Among 13 crystals of space group R3, we seek a density of 6.344 g/cm³, allowing a deviation of 0.200 g/cm³. Calculations with PBE in VASP 6.6.1 proceed one candidate at a time. Each candidate comes with a known mean atomic mass, listed here.

```
candidate  mean atomic mass (u)
Mg3BeS                       23
NiPt3Si4                     95
As3P                         64
Al5InAs6                     58
Si4Ge3                       47
FeCo3Ge4                     65
GeSn3O                       89
Ga6H                         60
ScSb3S                       88
In                          115
Al3GaO6                      25
TiNi3Si4                     42
WH3Cl4                       41
```

For crystals of space group R3, previous results indicate that mean atomic mass and density mostly rise together, so that a higher mean atomic mass points to a higher density. This serves as a guide in the search.

A first calculation, for Si4Ge3, returns 3.615 g/cm³. The value lies below the target. We therefore choose ScSb3S, with a higher mean atomic mass of 88 u, and obtain 4.826 g/cm³. We are below the target and move to In, whose mean atomic mass of 115 u is higher. This gives 6.270 g/cm³. This is the crystal the search looks for, and the search ends after three runs.